Among 12 crystals of space group R-3m, one with a minimum direct gap of 3.18 eV, within 0.20 eV, is sought. Candidates are calculated one at a time with HSE06 in VASP. The structures were relaxed beforehand with PBE+D3(BJ). The candidates and their known mean atomic mass are as follows:

| candidate | mean atomic mass (u) |
|---|---|
| HgPbI4 | 152.6 |
| GaS | 50.9 |
| Bi2Te2S | 141.0 |
| Bi2Te2Se | 150.4 |
| HfNCl | 76.0 |
| CdCl2 | 61.1 |
| ZnPbI4 | 130.0 |
| Sc2Te3 | 94.5 |
| Sb2Te2Se | 115.5 |
| Sb2TeSe2 | 105.8 |
| CaCl2 | 37.0 |
| As2Te2Se | 96.8 |

For crystals of space group R-3m, earlier results link a higher mean atomic mass to lower values of minimum direct gap in most cases, which guides the choice of candidate.

For Sc2Te3, the first candidate, the minimum direct gap is 1.79 eV.

The value is too low, so CdCl2 is tried next for its lower mean atomic mass of 61.1 u. It gives 5.02 eV.

By a straight line through the last two points, the target lies at a mean atomic mass near 80.1 u. The closest candidate left, HfNCl at 76.0 u, yields 3.70 eV.

Of all three runs, the one closest to the goal was that of HfNCl, at 3.70 eV. By the results so far and the guiding rule, the crystal sought should have a mean atomic mass between 76.0 u and 94.5 u, yet no candidate still untried lies there, and the search ends.